At what shear strain between [1-100] and [11-20] does the mean nearest-neighbour distance of Ni3Au (R-3m) come to 2.469 Å, within 0.001 Å? I answered this with PBEsol calculations in VASP 6.6.1. The calculations were limited to the settings 0, +0.75, +1.5 and +2.25 %. Any answer therefore refers to one of these values rather than to a point in between.

Starting at +2.25 % gives a value of 2.463 Å. The first run used the setting at one end of the available range, and the value it gave was too low. This meant that only the settings on one side of it were left to try, so the next run used +0.75 %, which gave 2.469 Å. This is within the tolerance: +0.75 % gives 2.469 Å, so two runs were enough to reach 2.469 Å.